# Target strain normal to the plane for Cs2NaBiI6 (Fm-3m): search over biaxial strain in the (111) plane

For Cs2NaBiI6 (Fm-3m), the biaxial strain in the (111) plane is varied until the strain normal to the plane comes to 0.7 % within 0.1 %. Runs use VASP 6.6.1 with r2SCAN. The available settings are -1.5, -0.75, +0.75 and +1.5 %. Runs at other settings are not possible.

The first run, at +0.75 %, gives −0.7 %.

The current value is too low. Since a crystal that is stretched in a plane usually gets thinner across it, the next run uses −0.75 %, which gives 0.7 %.

This is within the tolerance, so the search ends.